### Mean nearest-neighbour distance of AlRu (CsCl type) as a function of thickness of a film with (110) faces

The thickness of a film with (110) faces is varied until the mean nearest-neighbour distance of AlRu (CsCl type) equals 2.5859 Å to within 0.0005 Å. Each run is a calculation with PET-OMat-S in UPET. Runs can be carried out at 6.3, 8.4, 10.5 and 12.6 Å only.

A first calculation is carried out at 6.3 Å. It gives 2.5788 Å. With the first run placed at the limit of the range and its value below the target, the choice of direction is fixed. The workflow proceeds to 8.4 Å, for which the result is 2.5822 Å. The last step went in the right direction but not far enough, so the next run is made further on, at 10.5 Å. It gives 2.5861 Å. As this lies within the tolerance, the search terminates here.